# Which of the crystals of space group R32 that contain tungsten had the wanted density

To find which of 12 crystals of space group R32 that contain tungsten reached a density of 13.81 g/cm³, within 0.30 g/cm³, candidates were calculated singly with PBEsol in the unnamed plane-wave code.

Each candidate's mean atomic mass was already available and is listed below.

```
candidate  mean atomic mass (u)
Ti3W3Sb2                 117.33
Hf3W3Sb2                 166.31
Zr3W3Sb2                 133.59
Ta3Al2W3                 143.54
NbCrWN3                   61.79
W5Mo3                    150.88
Al2W3Mo3                 111.67
CrAlWN3                   50.81
Nb3Al2W3                 110.53
WTeO6                     50.93
VW2N3                     76.77
TaW2N3                    98.44
```

Earlier results for crystals of space group R32 that contain tungsten showed that those with a higher mean atomic mass mostly had a higher density, and this guided the choice.

First came TaW2N3, and its density turned out to be 15.97 g/cm³. That was too high, so the next candidate had a lower mean atomic mass: NbCrWN3, with 61.79 u. It gave 10.62 g/cm³. According to a linear estimate, the target corresponded to a mean atomic mass of about 83.64 u. The best match left was VW2N3, at 76.77 u, giving 13.40 g/cm³. The search ended without a match. Judging by the results so far and the rule that had guided the search, the crystal we wanted should have had a mean atomic mass between 76.77 u and 98.44 u, yet none of the untried candidates fell in that range. The closest result, after three runs, was that of VW2N3, at 13.40 g/cm³.